Task: find the biaxial strain in the (100) plane that gave PtS (P4_2/mmc) a maximum zone-centre phonon frequency without LO shift of 362.18 cm⁻¹, to within 2.00 cm⁻¹. The calculations were done with GFN1-xTB in tblite. The available settings were -3, -1.5, +1.5 and +3 %, and no calculations were made between or beyond them.

We began at +3 % and obtained 351.64 cm⁻¹. With the first run at the end of the available range and its result too low, every remaining candidate lay on one side. We took -1.5 % next and obtained 382.96 cm⁻¹. Treating the last two results as lying on a straight line gave an estimate of about +1.5 %, so the next run was made at +1.5 %, yielding 362.77 cm⁻¹. With 362.77 cm⁻¹ at +1.5 %, the target of 362.18 cm⁻¹ was met after three runs.